For ScGaIn2O6 (R3), the minimum direct gap should reach 2.38 eV, within 0.02 eV. The biaxial strain in the (0001) plane needed is found with PBEsol in VASP. The structures were relaxed beforehand with PBE. Calculations are available only at -1.2, 0, +1.2 and +2.4 %.

The first result, at 0 %, is 2.31 eV.

The result lies below the target, and one run cannot tell which way to move. Trying −1.2 % gives 2.38 eV. The search therefore ends, since the result is within the tolerance.